Among crystals that contain cobalt, a crystal with a given net spin moment per atom

Which of 8 crystals that contain cobalt has a net spin moment per atom of 1.25 μB, within 0.01 μB? The net spin moment per atom is calculated with WC in Quantum ESPRESSO 7.5 for one candidate at a time. All structures had first been relaxed with r2SCAN.

Values of the density of states near the Fermi level for all candidates are available from earlier calculations and appear below.

| candidate | DOS within 0.2 eV of the Fermi level (states/eV per atom) |
|---|---|
| Fe2CoSn (F-43m) | 0.749 |
| InFeCo2 (Heusler) | 0.388 |
| Fe4Co5Ni (P4/mmm) | 0.885 |
| Ba2CoMoO6 (Fm-3m) | 0.442 |
| GaFeCo2 (Heusler) | 0.269 |
| Co5Pd (P-3m1) | 1.099 |
| ZnFeCo2 (Heusler) | 0.765 |
| FeCo2Pb (Heusler) | 1.297 |

Among crystals that contain cobalt, a higher density of states near the Fermi level has mostly gone with a larger net spin moment per atom in earlier results, and this guides the search. The first candidate is FeCo2Pb, and its net spin moment per atom comes out as 1.41 μB. Since the result is too high, the next candidate has a lower density of states near the Fermi level. This is Co5Pd, at 1.099 states/eV per atom, and it gives 1.48 μB. Here the rule of thumb fails: Co5Pd moved the result away from the target, and the density of states near the Fermi level is clearly not all that counts. The search proceeds. With the result above the target, Fe4Co5Ni is chosen for its lower density of states near the Fermi level of 0.885 states/eV per atom. It gives 2.04 μB. For Fe4Co5Ni, the result moved away from the target, against the rule of thumb, so the density of states near the Fermi level is evidently not all that counts. The search goes on. Next, because the value is too high, comes GaFeCo2, whose density of states near the Fermi level of 0.269 states/eV per atom is lower. Its result is 1.25 μB. Since this is within the tolerance of the target value, this crystal is the one that was looked for, found after four runs.